# Pressure as a control on the minimum direct gap of AlInCu2O4 (P2/m)

The task is to find the pressure at which the minimum direct gap of AlInCu2O4 (P2/m) reaches 1.23 eV, within 0.01 eV, using PBEsol calculations in VASP 6.6.1. Runs are possible at 0, 1.5, 3 and 4.5 GPa only, so the answer has to be one of these settings.

A first run is made at 0 GPa and gives 1.16 eV. A value below the target came from the very first run, which used an extreme setting. Only the settings on the opposite side are left, and 1.5 GPa is tried next, giving 1.20 eV. Linear estimation from the last two runs gives about 2.6 GPa. At 3 GPa, the closest setting available, the result is 1.23 eV. With this value inside the tolerance, the search stops after three runs.